We seek the biaxial strain in the (10-10) plane at which the net spin moment per atom of AlCoNi (P3m1) comes to 0.339 μB, within 0.007 μB. Each run is a calculation with PBEsol in VASP. The settings open to calculation are -2.25, -1.5, -0.75 and 0 %.

A first calculation at 0 % gives 0.399 μB. With the first run at the edge of the range and its value too high, one side of the range is closed. The next run is at -0.75 %. Its value is 0.360 μB. A linear estimate from the last two runs puts the target near -1.15 %. We run at -1.5 %, the closest available setting, and obtain 0.323 μB. The search therefore finds no suitable setting. The target of 0.339 μB lies between the results of the adjacent settings -1.5 % and -0.75 %. Both lie outside the tolerance. The closer one is -1.5 %, which yields 0.323 μB. Interpolating linearly between the two gives about -1.18 %.

The complete sequence of runs is given in the table that follows. Each row corresponds to one run, in chronological order.

| strain (%) | net moment per atom (μB) |
|---|---|
| 0 | 0.399 |
| -0.75 | 0.360 |
| -1.5 | 0.323 |